Objective: identify which of 9 crystals that contain oxygen has a minimum direct gap of 1.27 eV, within 0.10 eV. The minimum direct gap is calculated for one candidate at a time with r2SCAN in VASP. Values of formation energy for all candidates are available from earlier calculations and are given in the table.

\begin{tabular}{lrr}
\hline
candidate & structure & formation energy (eV/atom) \\
\hline
HfGeN2O & I4mm & -1.3515 \\
CsLuTi2O6 & Amm2 & -3.1419 \\
CaGe2PbO6 & Fm-3m & -1.9819 \\
NaYSn2O6 & P4/mmm & -2.2625 \\
Ca2ZrSnO6 & Pm & -2.9616 \\
Zn2GePb2O8 & C2/m & -1.2647 \\
Cu2O & Cmcm & -0.4147 \\
Al2GaInO6 & R3 & -2.6199 \\
AlBiO3 & Imma & -2.2915 \\
\hline
\end{tabular}

In earlier results for crystals that contain oxygen, crystals with a higher formation energy mostly had a smaller minimum direct gap, and this is used to direct the search.

Run 1, NaYSn2O6: 3.27 eV. Above target. Selecting a higher formation energy: Zn2GePb2O8, formation energy -1.2647 eV/atom, result 0.88 eV. Linear estimate: target at formation energy ≈ -1.4275 eV/atom. Nearest remaining candidate: HfGeN2O, formation energy -1.3515 eV/atom. Result: 1.31 eV. The result agrees with the target of 1.27 eV within the tolerance. This crystal is therefore the one sought, found after three runs.